**A search over the share of Gd replaced by Y for the lattice parameter b of GdScO3 (Pnma)**

This section determines the share of Gd replaced by Y for which GdScO3 (Pnma) attains a lattice parameter b of 7.920 Å, to within 0.001 Å, using SevenNet-l3i5+D3(BJ) calculations in SevenNet 0.13.0. Runs can be carried out only at 0, 25, 50, 75 and 100 %, so the answer has to be found among these settings.

At 100 %, the first run gives a value of 7.907 Å.

With the first run at an extreme setting and its value too low, all remaining choices lay on one side. Of these, 50 % was taken next. Its result was 7.913 Å.

The last step went in the right direction but not far enough, so the next run is made further on, at 0 %. It gives 7.920 Å.

This result lies close enough to the target, so no further runs are needed.

Each of the runs mentioned above is listed in the table that follows, in the order of calculation.

```
share replaced (%)	b (Å)
100	7.907
50	7.913
0	7.920
```